Calculations with PBE in VASP are used to find the share of Mo replaced by Fe at which TaMo (Cmmm) has a lattice parameter c of 4.464 Å, to within 0.003 Å. No settings other than 0, 6.25, 12.5 and 25 % were considered in the runs.

At 25 %, the first run yields 4.424 Å. Since the value at the extreme setting was already too low, the search is limited to the settings on one side. 6.25 % is tried next and gives 4.464 Å. This result lies within the tolerance, so no further runs are made.